Mean nearest-neighbour distance across crystals of space group P3m1: finding a match to the target

The aim is to find, among 13 crystals of space group P3m1, a crystal whose mean nearest-neighbour distance is 2.59 Å to within 0.03 Å. Each candidate is calculated in turn with PBEsol using VASP 6.6.1. Each candidate comes with a known mean atomic mass, listed here.

```
candidate     mean atomic mass (u)
CoNiPd2                       82.6
AlGa2AsN2                     44.9
Ta2VWP4                       90.1
Al2Cu2Ag2Au3                 109.7
InCuSnBi                     126.5
TaNbCr2C2                     67.0
In3Ag5Au4                    139.3
TaVN                          82.0
ZrVWC3                        60.3
Mg3ZnSe4                      56.8
Ga3PN2                        44.7
Mg2HgSeS2                     65.4
TiTa2NbCo8                    81.2
```

In earlier results for crystals of space group P3m1, those with a higher mean atomic mass have mostly had a larger mean nearest-neighbour distance as well, and this guides the choice here.

First up is TaNbCr2C2, with a result of 2.03 Å. That is too low, so the next candidate should have a mean atomic mass that is higher: InCuSnBi, with 126.5 u. It gives 2.76 Å. The last two results, joined by a straight line, suggest a mean atomic mass of about 112.6 u. That makes Al2Cu2Ag2Au3 the next choice, with 109.7 u, and it returns 2.63 Å. That is too high, so the next candidate should have a mean atomic mass that is lower: Ta2VWP4, with 90.1 u. It gives 2.45 Å. Unfortunately this one ends without a hit. Every result so far, read together with the rule that steered the search, points to a mean atomic mass between 90.1 u and 109.7 u, and none of the candidates we haven't tried yet lies in that range. For the record, Al2Cu2Ag2Au3 came closest to 2.59 Å with 2.63 Å.